### Finding the biaxial strain in the (100) plane that gives NiCu2Ru (Cm) a target maximum atomic spin moment

The question is at which biaxial strain in the (100) plane the maximum atomic spin moment of NiCu2Ru (Cm) reaches 0.19 μB, within 0.01 μB. I approached it with PBE calculations in the unnamed plane-wave code. It should be said that the calculations are restricted to -2, -1, 0, +1 and +2 %.

At -1 %, the calculation gives 0.25 μB.

Too high, but with only one run the direction is unknown. A run at -2 % gave 0.19 μB. This lies within the tolerance, so the search ends here.